Matching a required bulk modulus within crystals that contain cadmium

The search covers 14 crystals that contain cadmium and seeks a bulk modulus of 69.7 GPa, within 1.0 GPa. The bulk modulus of each candidate is calculated separately with PBE+D3(BJ) in CP2K.

Earlier calculations give the formation energy of each candidate, listed in the following table.

| candidate | formation energy (eV/atom) |
|---|---|
| ZnCd2SeS2 (P3m1) | −0.6759 |
| CdSnAsP (R3m) | −0.0181 |
| CdSe (NiAs type) | −0.4735 |
| CdSnSbP (R3m) | 0.0158 |
| Cd3SeS2 (I-4m2) | −0.6794 |
| Cd2PCl (R3m) | −0.3934 |
| Cd2AsCl (P3m1) | −0.3518 |
| Cd2TeSe (R3m) | −0.5135 |
| CdSe (rock salt) | −0.5093 |
| Cd6SeS5 (P-4m2) | −0.7059 |
| CdHgTeSe (R3m) | −0.2810 |
| Cd4Te3Se (P-43m) | −0.3941 |
| CdHgTeS (P-4m2) | −0.3780 |
| CdSnTeSe (Pmm2) | −0.3941 |

For crystals that contain cadmium, earlier results indicate that the formation energy and the bulk modulus mostly move in opposite directions: a higher formation energy tends to accompany a smaller value of bulk modulus. The choice of candidates follows this.

The first candidate is CdSe (NiAs type), with a bulk modulus of 68.3 GPa. Too low a value calls for a lower formation energy, so CdSe (rock salt) (−0.5093 eV/atom) follows. It gives 69.2 GPa. This is the crystal that was looked for, and the search ends.